The question is at which biaxial strain in the (001) plane the Young's modulus of BAs (zinc blende) reaches 276 GPa, within 1 GPa. I answered it with PBEsol calculations in Quantum ESPRESSO 7.5. Calculations can only be done at 0, +0.75, +1.5 and +2.25 %.

Starting at 0 %, the result is 296 GPa.

The first result, taken at the outermost setting, exceeded the target. The search can only move one way from there, so +1.5 % followed, giving 282 GPa.

Drawing a straight line through the last two results gives roughly +2.14 %. The next run is at +2.25 %, the nearest available setting, and gives 275 GPa.

That meets the target within the tolerance, and the search ends there.